The search covered 12 films that contain selenium, and the aim was an ionisation energy of 5.50 eV, within 0.06 eV. The ionisation energy was obtained for each candidate in turn with PBEsol in the unnamed plane-wave code.

Previous calculations supplied the mean nearest-neighbour distance of all candidates, which are set out in the following table.

```json
[
  {"candidate": "KNaSe(110)", "crystal structure": "half-Heusler", "film": "12.9 Å", "mean nearest-neighbour distance (Å)": 3.0333},
  {"candidate": "Hg2SeS(11-20)", "crystal structure": "P3m1", "film": "4.2 Å", "mean nearest-neighbour distance (Å)": 2.4776},
  {"candidate": "Pb2SeS(110)", "crystal structure": "P2/m", "film": "7.4 Å", "mean nearest-neighbour distance (Å)": 2.7398},
  {"candidate": "Pb3SeS2(010)", "crystal structure": "Immm", "film": "9.0 Å", "mean nearest-neighbour distance (Å)": 2.8900},
  {"candidate": "Pb5Te2Se2S(11-20)", "crystal structure": "R3m", "film": "4.4 Å", "mean nearest-neighbour distance (Å)": 2.8200},
  {"candidate": "ZnHgTeSe(11-20)", "crystal structure": "R3m", "film": "6.5 Å", "mean nearest-neighbour distance (Å)": 2.4979},
  {"candidate": "ZnCdSe2(11-20)", "crystal structure": "P3m1", "film": "8.2 Å", "mean nearest-neighbour distance (Å)": 2.4491},
  {"candidate": "Cd5SeS4(11-20)", "crystal structure": "R3m", "film": "8.3 Å", "mean nearest-neighbour distance (Å)": 2.4804},
  {"candidate": "Zn2BeTeSe2(11-20)", "crystal structure": "P3m1", "film": "8.0 Å", "mean nearest-neighbour distance (Å)": 2.3188},
  {"candidate": "Na3SbSe4(001)", "crystal structure": "I-43m", "film": "18.5 Å", "mean nearest-neighbour distance (Å)": 2.6939},
  {"candidate": "Zn5TeSe2S2(010)", "crystal structure": "Imm2", "film": "4.0 Å", "mean nearest-neighbour distance (Å)": 2.3236},
  {"candidate": "ZnHgSe2(100)", "crystal structure": "Pna2_1", "film": "3.6 Å", "mean nearest-neighbour distance (Å)": 2.4283}
]
```

For films that contain selenium, earlier work had found that the ionisation energy tended to be lower when the mean nearest-neighbour distance was larger. This served as a guide in choosing candidates. The first crystal calculated was KNaSe(110). Its ionisation energy came out at 3.99 eV. As the value was below the target, ZnHgSe2(100) was calculated next, having a smaller mean nearest-neighbour distance, 2.4283 Å. It gave 5.52 eV. With this, the crystal in question had been found, and the search concluded.